Finding the biaxial strain in the (001) plane that gives Al2AsP (P-4m2) the wanted mean nearest-neighbour distance

I want to find the biaxial strain in the (001) plane at which Al2AsP (P-4m2) has a mean nearest-neighbour distance of 2.4481 Å, to within 0.0020 Å. The runs use RPBE in ABINIT 10.8.3. Runs are possible only at the following settings: 0, +1.5, +3 and +4.5 %.

I start at 0 %, which gives 2.4339 Å.

The value so far is too low. Since stretching a crystal usually moves its atoms apart, the next run moves to +3 %, which gives 2.4609 Å.

The straight line through the two latest points crosses the target at roughly +1.6 %. At +1.5 %, the nearest setting, the value is 2.4473 Å.

The target of 2.4481 Å is now met within the tolerance, so the search ends after three runs.